Tuning the minimum direct gap of GeSnO4 (P2_1/c) by biaxial strain in the (001) plane

The aim is to find the biaxial strain in the (001) plane that gives GeSnO4 (P2_1/c) a minimum direct gap of 2.84 eV, to within 0.03 eV. Runs with HSE06@PBE in GPAW settle the question. Each crystal structure had first been relaxed with PBEsol, and these calculations build on that. Runs are available only at the following settings: -1.6, -0.8, 0, +0.8 and +1.6 %.

At 0 %, the starting point, the result is 2.57 eV. Too low so far. To find out which way to move, a second run is done at -1.6 %, with a result of 2.93 eV. Since the target falls between the values at -1.6 % and 0 %, -0.8 % is tried next. The result is 2.76 eV. Here the search runs out of settings. The result for -1.6 % and the result for -0.8 % sit on either side of 2.84 eV, but neither is within the tolerance. Of the two, -0.8 % comes closest with 2.76 eV. Joining the two results with a straight line reaches 2.84 eV near -1.18 %.